To identify a crystal with a maximum gap near the Fermi level of 0.774 eV (tolerance 0.070 eV) among 13 point defects in crystals that contain chromium, PBE calculations were run in VASP 6.6.1 for one candidate at a time. The table below gives the distance to the site's neighbours for each candidate, as obtained in previous calculations.

\begin{tabular}{lrrr}
\hline
candidate & crystal structure & defect & mean distance to neighbours (Å) \\
\hline
CrAl3O6 & R3 & Sn-doped, cell of 40 atoms & 2.08 \\
ZnCr2S4 & spinel & Mg-doped, cell of 28 atoms & 2.42 \\
LaCrO3 & R-3c & Ni-doped, cell of 30 atoms & 2.05 \\
ZnCr2O4 & I4\_1/amd & N-doped, cell of 28 atoms & 1.95 \\
Cr2SiO4 & Fddd & B-doped, cell of 28 atoms & 1.51 \\
CrF3 & R-3c & H-doped, cell of 32 atoms & 1.80 \\
NaCrO2 & C2/m & Cd-doped, cell of 32 atoms & 2.41 \\
NaCrSe2 & R-3m & V-doped, cell of 28 atoms & 2.59 \\
CrSi2 & P6\_422 & Sn-doped, cell of 27 atoms & 2.63 \\
Rb2KCrF6 & Fm-3m & Co-doped, cell of 40 atoms & 1.98 \\
CrAgSe2 & R3m & Cl-doped, cell of 28 atoms & 2.99 \\
Cr2CdS4 & spinel & Au-doped, cell of 28 atoms & 2.46 \\
CrInH2O4 & Pm & Hg-doped, cell of 32 atoms & 2.35 \\
\hline
\end{tabular}

Earlier results for point defects in crystals that contain chromium showed that those with a larger distance to the site's neighbours mostly had a smaller maximum gap near the Fermi level. This guided the choice of candidates. For Au-doped Cr2CdS4, the first crystal calculated, the result was 0.204 eV. The value was below the target. A crystal with a smaller distance to the site's neighbours, Sn-doped CrAl3O6 at 2.08 Å, was calculated next and yielded 2.005 eV. Fitting a straight line to the last two points gave a distance to the site's neighbours of roughly 2.34 Å for the target. The candidate nearest to this, Hg-doped CrInH2O4 (2.35 Å), gave 1.147 eV. The straight line through the previous two results reached the target at a distance to the site's neighbours of about 2.47 Å. Among those left, Mg-doped ZnCr2S4 was nearest, at 2.42 Å, and its result was 0.333 eV. Since the value fell short of the target, the next candidate had a smaller distance to the site's neighbours. This was Cd-doped NaCrO2 (2.41 Å), which gave 0.769 eV. With this result, the crystal that was looked for had been found.